### A crystal with a chosen minimum direct gap among crystals that contain hafnium

Which of 9 crystals that contain hafnium has a minimum direct gap of 1.52 eV, within 0.20 eV? The minimum direct gap is calculated for one candidate at a time with mBEEF in VASP.

The candidates and their known mean atomic masses are as follows.

```
candidate              mean atomic mass (u)
MgHfAl2O6 (R3)                         35.3
HfAlIrRu (F-43m)                      124.7
HfSiO4 (F-43m)                         45.1
MgSc2HfO6 (R3)                         38.9
Lu2MgHfO6 (R3)                         64.9
HfSnS4 (I-4)                           70.9
HfRhAs (half-Heusler)                 118.8
La2MgHfO6 (R3)                         57.7
HfZnCu2Se4 (I-4)                       85.9
```

Previous work on crystals that contain hafnium shows that their mean atomic masses and minimum direct gaps mostly move in opposite directions, which guides the selection.

Starting with La2MgHfO6, we obtain a minimum direct gap of 4.97 eV. Since the value exceeds the target, HfAlIrRu follows, with a higher mean atomic mass of 124.7 u. It yields 0.32 eV. Too low. The next candidate should have a lower mean atomic mass, so we take HfRhAs (118.8 u). Its result is 0.53 eV. Based on a straight line through the last two values, the target lies at a mean atomic mass of approximately 91.0 u. The closest candidate not yet calculated is HfZnCu2Se4, at 85.9 u, and its result is 1.55 eV. The search stops here, since this crystal meets the requirement. It took four runs.